The volume per atom of CaTi2PbO6 (P4mm) is to reach 11.790 Å³, within 0.070 Å³, by a suitable choice of pressure. Calculations with PBE in VASP find it. The search is restricted to 0, 2.5, 5, 7.5 and 10 GPa, since no other settings can be run.

Start at 0 GPa: the result is 13.378 Å³. The value is too high. We know that pressure lowers the volume per atom, so 5 GPa is the setting to try, and it yields 12.005 Å³.

Not far enough yet. The next run, further along at 10 GPa, gives 11.585 Å³. A straight line through the last two runs reaches the target at about 7.6 GPa. The nearest available setting is 7.5 GPa, which gives 11.772 Å³. Close enough to 11.790 Å³, within the tolerance. Done.